Target: a lattice parameter b of 5.2903 Å for NiCu5Sn2 (Amm2), within 0.0060 Å. The pressure is varied, and each run is calculated with PBEsol in VASP. Calculations are available only at 0, 2.5, 5, 7.5 and 10 GPa.

Starting at 0 GPa, the result is 5.3941 Å. Because pressure usually shortens the lattice parameters, a value that is too high points to the next setting, 2.5 GPa. It gives 5.3576 Å.

By linear estimate from the last two runs, the target lies at about 7.1 GPa. The run at 7.5 GPa, the nearest setting available, gives 5.2927 Å. With the target of 5.2903 Å met within tolerance, no further run is needed. The search took three runs.